The question was which of 10 crystals that contain titanium had a density of states near the Fermi level of 0.67 states/eV per atom, within 0.05 states/eV per atom. We calculated the density of states near the Fermi level one candidate at a time, with vdW-DF-C09 in SIESTA. Each candidate had a mean nearest-neighbour distance from previous calculations. These values are listed below.

| candidate | mean nearest-neighbour distance (Å) |
|---|---|
| TiWTe2Se2 (P-6m2) | 2.663 |
| TiMoN2 (P-6m2) | 2.144 |
| TiSi (rock salt) | 2.530 |
| HfTiMoN3 (Imm2) | 2.144 |
| TiPd (CsCl type) | 2.715 |
| TiNbPb2O6 (P4/mmm) | 2.138 |
| Sr2TiTaO6 (P4/mmm) | 2.129 |
| Ti5Ir3 (P4/mmm) | 2.673 |
| Ti2Ni (antifluorite) | 2.497 |
| ZrTiGe2 (Pmn2_1) | 2.636 |

We relied on a trend seen in crystals that contain titanium. Where the mean nearest-neighbour distance was larger, the density of states near the Fermi level was mostly higher too. The next candidate was picked on that basis. First came TiSi. Its density of states near the Fermi level was 0.29 states/eV per atom. That was too low. So a crystal with a larger mean nearest-neighbour distance came next: Ti5Ir3, with 2.673 Å. It gave 0.67 states/eV per atom. This was the crystal we were looking for. The search stopped.